For GaSb (zinc blende), we vary the biaxial strain in the (001) plane until the volume per atom matches 28.1 Å³ within 0.1 Å³. All runs use r2SCAN in VASP. The available settings are limited to -3.6, -2.4, -1.2 and 0 %.

The search begins at 0 %, which gives 28.9 Å³. The current value is too high. Since stretching a crystal usually gives it more volume, the next run uses -1.2 % and gives 28.5 Å³. A straight line through the last two runs reaches the target at about -2.4 %. The nearest available setting is -2.4 %, which gives 28.1 Å³. This lies within the tolerance of the target, and the search ends here.